**Al8In2Sb5P5 (Cm): which share of Sb replaced by As gave the formation energy we were after**

We wanted to find the share of Sb replaced by As at which Al8In2Sb5P5 (Cm) had a formation energy of -0.4278 eV/atom, give or take 0.0100 eV/atom. For that we ran PBE in VASP 6.6.1. Only the settings 0, 20, 60, 80 and 100 % are admissible for the calculations.

We opened with a run at 100 %. It returned -0.4787 eV/atom.

That first run, at the outermost setting, gave a value that was too low. Nothing lay past it, so we went the other way to 60 %, and the result was -0.3927 eV/atom.

From the last two runs, a linear estimate gave about 76 %. We could not run exactly there, so we took 80 % and got -0.4342 eV/atom.

That landed within the tolerance, which ended the search.